# Selecting from crystals of space group P6_3/mmc by maximum zone-centre phonon frequency without LO shift

Calculations with PBEsol in VASP 6.6.1 are run on 12 crystals of space group P6_3/mmc in turn. The aim is a maximum zone-centre phonon frequency without LO shift of 505 cm⁻¹. The tolerance is 20 cm⁻¹. The following table lists the mean atomic mass of the candidates, which is already known.

| candidate | mean atomic mass (u) |
|---|---|
| ScInS3 | 51.19 |
| KNbO2 | 41.00 |
| TaBeSi | 72.68 |
| Zr2RuN | 74.38 |
| K3Mo2BrO7 | 38.55 |
| CsCaBr3 | 82.54 |
| SrIrAs | 118.25 |
| Ti4AlN3 | 32.56 |
| LiTaS2 | 63.00 |
| InC | 63.42 |
| SrAuAs | 119.84 |
| ZnWN2 | 69.31 |

For crystals of space group P6_3/mmc, earlier results show a trend. Where the mean atomic mass is higher, the maximum zone-centre phonon frequency without LO shift is mostly lower. The choice of candidates follows this trend.

The search starts with ZnWN2. The result is 727 cm⁻¹. The value exceeds the target. A crystal with a higher mean atomic mass is chosen next: SrIrAs, at 118.25 u. It gives 249 cm⁻¹. A straight line through the last two results puts the target at a mean atomic mass of about 92.04 u. Among the remaining candidates, CsCaBr3 comes nearest, at 82.54 u. It gives 282 cm⁻¹. This result is too low. The next candidate therefore has a lower mean atomic mass. It is TaBeSi, with a mean atomic mass of 72.68 u. Its result is 725 cm⁻¹. The last two results define a straight line in mean atomic mass. This line meets the target near 77.58 u. Zr2RuN is nearest to that, at 74.38 u, and gives 507 cm⁻¹. Its result matches the target of 505 cm⁻¹ within the tolerance. This crystal is the one sought.